**Finding the right longitudinal speed of sound among crystals of space group P3m1 that contain manganese**

Calculations with PET-OMat-S in UPET 0.3.1, made one candidate at a time, are used to find which of 15 crystals of space group P3m1 that contain manganese reaches a longitudinal speed of sound of 4.73 km/s, within 0.10 km/s.

Here are the candidates alongside their volume per atom, as found in earlier calculations.

```
candidate,volume per atom (Å³)
MnFe2Co7,10.7
MnWSeS,15.8
Mn2SeS,24.3
Mn2TeSe,29.0
MnCoRu2,12.3
Mn2TeS,26.6
MnFePd9Pt,15.0
MnCrSbP,16.4
MnZn2CdO4,14.0
MnFe2Co,10.3
Mn4Hg2SeS5,24.5
MnFeNi9Pt,11.5
MnCoNi2,10.8
MnCrGeP,13.0
Zr3HfMn8,14.3
```

Earlier results for crystals of space group P3m1 that contain manganese show that those with a larger volume per atom mostly have a lower longitudinal speed of sound, which helps to guide the choice. Beginning with MnFePd9Pt, we obtain a longitudinal speed of sound of 4.38 km/s. Since the value is below the target, a crystal with a smaller volume per atom comes next. MnCoRu2, whose volume per atom is 12.3 Å³, yields 6.48 km/s. A straight line through the last two points suggests a volume per atom near 14.5 Å³. Of those left, Zr3HfMn8 (14.3 Å³) comes closest, and yields 4.67 km/s. That settles it: this is the crystal that meets the target of 4.73 km/s.